# Which biaxial strain in the (001) plane brings the volume per atom of CaWO4 (I4_1/a) to a set value

We look for the biaxial strain in the (001) plane that brings the volume per atom of CaWO4 (I4_1/a) to 13.385 Å³, allowing a deviation of 0.020 Å³. The runs are MACE-MPA-0 calculations carried out in MACE 0.3.16. Calculations are available only at -3, -2, -1 and 0 %, so the answer has to be chosen from among these settings.

A first calculation at 0 % yields 13.706 Å³. As the value we have is too high, we use the fact that stretching a crystal usually gives it more volume to decide where to go next. This points to -1 %, for which the calculation gives 13.539 Å³. Drawing a straight line through the last two results, we expect the target near -1.9 %. We therefore run at -2 %, the closest available setting, and obtain 13.375 Å³. Since this lies within the tolerance of the target value, we stop here, having made three runs in total.